**Setting the strain along [100] under uniaxial stress to get the target density for ZrO2 (P2_1/c)**

I wanted to find the strain along [100] under uniaxial stress at which ZrO2 (P2_1/c) has a density of 5.89 g/cm³ (tolerance 0.01 g/cm³), so I ran UPET with PET-OMAD-S at several settings. Runs are possible only at -2.4, -1.2, 0, +1.2 and +2.4 %.

I began with 0 %, which gave 5.87 g/cm³. The last result was too low, and since stretching a crystal usually lowers its density, -1.2 % was the sensible next setting. That run gave 5.93 g/cm³. I could not find a setting within the tolerance. The target, 5.89 g/cm³, lies between what I got for -1.2 % and for 0 %, which are next to each other in the list. 0 % is closer, with 5.87 g/cm³, and linear interpolation suggests the target would be reached near -0.4 %.